For TiPtSi2 (P2_1/m), we look for the biaxial strain in the (001) plane at which the volume per atom comes to 15.632 Å³, allowing a deviation of 0.020 Å³. Each run uses WC in SIESTA 5.4.2. Calculations are available only at the following settings: 0, +0.75, +1.5 and +2.25 %.

We begin at +1.5 % and obtain 15.752 Å³.

Recall that stretching a crystal usually gives it more volume. The value so far being too high, the next run takes +0.75 %, and the result is 15.636 Å³. Since this result is within the tolerance of the target, no further run is needed.